Using VASP at the r2SCAN level, we search for the pressure that brings the lattice parameter c of Cu3Ag3Sn2 (R3m) to 21.9122 Å within 0.0200 Å. Within this study, simulations are restricted to 0, 1.5, 3, 4.5 and 6 GPa.

We start at 0 GPa and obtain 22.2784 Å. At this stage the result is too high. It is known that pressure usually shortens the lattice parameters. The search therefore moves to 1.5 GPa, which yields 22.1723 Å. Next comes 4.5 GPa, the setting closest to the linear estimate of about 5.2 GPa. It gives 21.9810 Å. The linear estimate from the last two runs is about 5.6 GPa. At 6 GPa, nearest to it, the result is 21.8984 Å. This lies within the tolerance of the target, so the search ends after four runs.